This search targets a volume per atom of 32.792 Å³ (within 0.800 Å³) among 9 crystals of space group Cm. I calculate candidates one by one with MACE-MPA-0 in MACE 0.3.16.

For guidance, the table below gives the known mean atomic mass of each candidate.

```
candidate,mean atomic mass (u)
SiO2,20.03
AlGa2InP3N,48.52
CdHg3Te2SeS,135.05
Ga2Cd3SnO8,51.67
Cd2Bi2S4IBr,97.78
Ta3VN5,73.76
Zn3HgSe4,89.08
MgZn2CuO4,35.33
Ge2BiSbTe4Se,118.37
```

For crystals of space group Cm, earlier results indicate that the volume per atom is mostly larger where the mean atomic mass is higher. This guides my choice.

A first calculation for Ga2Cd3SnO8 yields 13.365 Å³. Since the value is too low, the next candidate should have a higher mean atomic mass. I take CdHg3Te2SeS (135.05 u), which yields 32.812 Å³. The calculation for CdHg3Te2SeS gives 32.812 Å³ and thus meets the target. In total, I needed two runs.